In this section, 10 crystals of space group P-3m1 were searched for one with a density of 2.89 g/cm³ to within 0.30 g/cm³. The runs were made one after another with PBE in VASP.

Already known for all candidates was the mean atomic mass, as shown in the following table.

```
candidate,mean atomic mass (u)
Ti3Sb2Se3,78.0
Ga2SnO,68.5
YHf2O2,95.6
Ta4H,145.0
Cd4Se3,98.1
ZrIn2S2,77.0
MgCd3O2,65.6
BeC2,11.0
Ta2SiO2,84.4
K3ErC2,51.4
```

The selection was guided by earlier results for crystals of space group P-3m1, in which the density was mostly higher where the mean atomic mass was higher. The search began with ZrIn2S2, which gave 5.24 g/cm³. Too high a value led to K3ErC2, whose mean atomic mass of 51.4 u was lower. The calculation gave 2.84 g/cm³. This crystal was therefore the one sought, and the search ended after two runs.